At which share of In replaced by Al does the mean nearest-neighbour distance of InCuO2 (R-3m) reach 1.8908 Å, within 0.0030 Å? Calculations with MACE-MPA-0 in MACE answer this. The settings available for runs are 0, 33.3, 66.7 and 100 %, and no others.

The first run, at 33.3 %, gives 1.9281 Å. This is too high. One run does not show which way to go. A second run at 66.7 % gives 1.9086 Å. A straight line through the last two runs reaches the target at about 97 %. The nearest available setting is 100 %. It gives 1.8889 Å. This result meets the target. The search stops after three runs.